Our question is this: which pressure brings the mean nearest-neighbour distance of SnBi2Te4 (I-4m2) to 3.0715 Å, to within 0.0050 Å? To find out, we run calculations with PBE in GPAW. For this question, the runs are limited to 0, 1, 2, 3 and 4 GPa. Other settings cannot be computed here.

Our first run is at 2 GPa. It gives 3.0928 Å. Our result is too high, so we need to move the setting. We know that pressure usually brings the atoms closer together. That points us to 3 GPa, which gives 3.0681 Å. Good, that lies within the tolerance of the target value. The search ends here. Interpolating between the runs, the value would be exactly 3.0715 Å at about 2.86 GPa.